The volume per atom of Nb2AsP (Imm2) depends on the biaxial strain in the (001) plane. We look for the biaxial strain in the (001) plane at which it equals 15.888 Å³, within 0.020 Å³. All runs use LDA in GPAW 26.7.0. Only the settings -2.25, -1.5, -0.75 and 0 % are available for the calculations.

We begin at 0 %. The result is 16.018 Å³.

The value so far is too high. We know that stretching a crystal usually gives it more volume. This tells us which side to search. The next setting is −0.75 %, and it gives 15.898 Å³. The value matches the target within the tolerance. The search is complete after two runs.